### Tuning the ionisation energy of BN (single layer) by biaxial strain in its plane

The aim is to find the biaxial strain in its plane at which the ionisation energy of BN (single layer) reaches 5.898 eV, within 0.005 eV. This is determined by a series of PW91 calculations in Quantum ESPRESSO 7.5. Calculations are available only at the following settings: 0, +0.8, +1.6 and +2.4 %.

The first run, at 0 %, gives 5.863 eV. The initial calculation was made at an extreme setting and produced a value below the target. This leaves only settings on one side, and the search proceeds to +1.6 %, for which the result is 5.925 eV. A straight line through the last two results reaches the target at about +0.90 %. The nearest available setting, +0.8 %, gives 5.895 eV. This is within the tolerance around the target, and no further runs are needed. The search required three runs in total.